In search of the right share of Te replaced by Se: the mean nearest-neighbour distance of HgTe (zinc blende)

The aim here is to find the share of Te replaced by Se at which HgTe (zinc blende) attains a mean nearest-neighbour distance of 2.674 Å, to within 0.008 Å. The answer comes from calculations with r2SCAN, run in the unnamed code. Calculations are available only at the following settings: 0, 25, 50, 75 and 100 %.

A first calculation at 25 % yields 2.762 Å. Because the value is above the target and its trend is not yet known, the next run is placed at 0 %. It gives 2.846 Å. A straight line through the previous two results meets the target at approximately 51 %. Running at the nearest available setting, 50 %, gives 2.736 Å.

A straight line through the last two runs reaches the target at about 78 %. The nearest available setting is 75 %, which gives 2.708 Å. That moved in the right direction, though not sufficiently. Continuing to 100 % yields 2.678 Å. With this result inside the tolerance, the search is complete after five runs.